The pressure required for a target volume per atom in HfNbN2 (Imma)

At which pressure does HfNbN2 (Imma) attain a volume per atom of 10.57 Å³, to within 0.02 Å³? This was determined from PBEsol calculations performed with VASP. Calculations are available only at the following settings: 0, 2.5, 5 and 10 GPa.

The first setting, 0 GPa, gives a value of 10.91 Å³.
Because pressure lowers the volume per atom, a value that is too high indicates on which side the target lies. The next run was therefore made at 2.5 GPa and yielded 10.82 Å³.
A linear estimate from the last two results places the target near 9.4 GPa. At the closest available setting, 10 GPa, we obtain 10.58 Å³.
The tolerance is thus satisfied, and the search terminates after three runs.